We look for a minimum direct gap of 2.342 eV, within 0.200 eV, among 8 crystals of space group C2. Each candidate gets its own r2SCAN calculation in GPAW 26.7.0.

The volume per atom of every candidate has been calculated before. These values appear in the table.

| candidate | volume per atom (Å³) |
|---|---|
| In5As3P2 | 27.29 |
| TiSi2O6 | 14.26 |
| SiGeO4 | 15.36 |
| Cd4Bi6ICl | 35.84 |
| Si2GePbO8 | 14.90 |
| Ga5As3N2 | 17.54 |
| AlIn3As2N2 | 19.45 |
| K2Hg3Ge2S8 | 26.44 |

Earlier results for crystals of space group C2 show that a larger volume per atom mostly goes with a smaller minimum direct gap. This guides the choice among these candidates.

For the first candidate, SiGeO4, the minimum direct gap is 5.125 eV. This is too high. The next candidate should have a larger volume per atom. K2Hg3Ge2S8, at 26.44 Å³, gives 2.438 eV. This crystal is the one we were looking for. The search ends after two runs.